## Finding the strain along [1-100] under uniaxial stress that gives ZrHfSe2S2 (P-3m1) a chosen maximum zone-centre phonon frequency without LO shift

For ZrHfSe2S2 (P-3m1), the question is which strain along [1-100] under uniaxial stress gives a maximum zone-centre phonon frequency without LO shift of 323.68 cm⁻¹ within 0.50 cm⁻¹. It is answered with PBE+D3(BJ) calculations, run in GPAW 26.7.0. Only the settings 0, +1, +2 and +3 % are available for runs.

At 0 %, the first run yields 327.25 cm⁻¹. The search began at the edge of the available settings, where the result came out too high. This leaves one direction open, and the run with +2 % gives 319.61 cm⁻¹. The last two results, joined by a straight line, reach the target at about +0.9 %. A run at +1 %, the nearest setting, gives 323.79 cm⁻¹. This is close enough to the target to fall within the tolerance, and the search finishes with three runs.